The aim was to find the thickness of a film with (10-10) faces at which the electron affinity of ZnSe (wurtzite) reached 3.329 eV within 0.030 eV. This was determined from PBE calculations in VASP. The geometries used here were taken from earlier relaxations with PBEsol. The grid of settings comprised 3.4, 6.9, 10.3 and 13.8 Å only.

The initial setting was 13.8 Å, giving 3.926 eV. A value that was too high came from the first run, which used an extreme setting. The remaining settings all lay on one side, so 10.3 Å was taken next, with a result of 3.840 eV.

Proceeding further in the same direction, to 6.9 Å, gave 3.719 eV. The target had not yet been reached, although the last step went the right way, so the next run was made at 3.4 Å, with the result 3.344 eV. With this result inside the tolerance, the search ended.